## Searching among crystals of space group R3 for a target Young's modulus

To find the crystal among 9 crystals of space group R3 whose Young's modulus is 214.3 GPa, within 7.0 GPa, the candidates were calculated one by one with VASP at the PBEsol level. The formation energy of each candidate is already known from earlier calculations and is listed in the table below.

```
candidate   formation energy (eV/atom)
AlGa3O6                         -2.251
Ag3SCl                          -0.184
CaZn5O6                         -1.717
CsCdAs3O6                       -1.306
Sc2TiBiO6                       -2.832
KHgAs3O6                        -1.173
LuYAl2O6                        -3.228
LuScAlInO6                      -2.943
ZnCdSi2O6                       -2.181
```

Earlier results for crystals of space group R3 show that those with a higher formation energy mostly have a lower Young's modulus, and this trend was used to guide the choice of candidates.

The first calculation was done for CsCdAs3O6, and the result is 30.2 GPa.

The result is too low, which points to a lower formation energy. The next candidate is therefore LuYAl2O6, with a formation energy of -3.228 eV/atom, and it gives 216.8 GPa.

This meets the target: LuYAl2O6 gives 216.8 GPa, after two runs in total.